### Finding a wanted shear modulus among crystals that contain oxygen

I have 9 crystals that contain oxygen to choose from and want one with a shear modulus of 50.1 GPa, within 2.0 GPa. The shear modulus is calculated with PBE in VASP, candidate by candidate. Earlier calculations give the formation energy of each candidate, listed in the table below.

| candidate | formation energy (eV/atom) |
|---|---|
| Li6MoO6 (R-3) | -2.04 |
| Zn5BeO6 (P31m) | -1.63 |
| Mg2ZrTiO6 (P4/mmm) | -2.50 |
| HfVO4 (Pc) | -2.91 |
| Cs2Al2SO3 (R-3m) | -2.21 |
| NaLiMgC2O6 (R3) | -1.95 |
| Mg2SnO4 (Pbam) | -2.25 |
| Hf2SiSnO8 (Pmmm) | -2.68 |
| LiPbIO (C2/m) | -1.27 |

Among crystals that contain oxygen, a higher formation energy mostly goes with a lower shear modulus, as earlier results show. This tells me which candidate to try.

For Hf2SiSnO8, the first crystal I calculate, the result is 97.7 GPa.

The result lies above the target. Next I take Li6MoO6, with a higher formation energy of -2.04 eV/atom, and obtain 48.9 GPa.

This candidate is the one I wanted, found after two runs.